**Adjustment of biaxial strain in the (111) plane to set the in-plane stress of Li2Se (antifluorite)**

The aim was to find the biaxial strain in the (111) plane at which the in-plane stress of Li2Se (antifluorite) reached -0.9 GPa, within 0.2 GPa. This was answered with PET-OMat-S calculations in UPET. Only the settings -2, -1, +1 and +2 % were available for the runs.

A first run at +1 % gave 0.8 GPa. So far the value had been too high. It is known that more stretching needs more tensile stress. On that basis -1 % was chosen next, and it gave -0.9 GPa. This was close enough to -0.9 GPa, and the search was closed after two runs.